At which strain along [0001] under uniaxial stress does the transverse strain of Si3Sn (R3m) reach −0.419 %, within 0.050 %? I ran RPBE calculations in SIESTA to find out. The runs are limited to the following settings: -3, -1.5, +1.5 and +3 %.

Run 1 at −1.5 % comes out at 0.266 %. The value so far is too high. Since a crystal that is stretched in one direction usually shrinks across it, the next run goes to +1.5 %, which gives −0.221 %.

A straight line through the last two runs reaches the target at about +2.7 %. The nearest available setting is +3 %, which gives −0.427 %. Good enough. The search ends here, after three runs in total.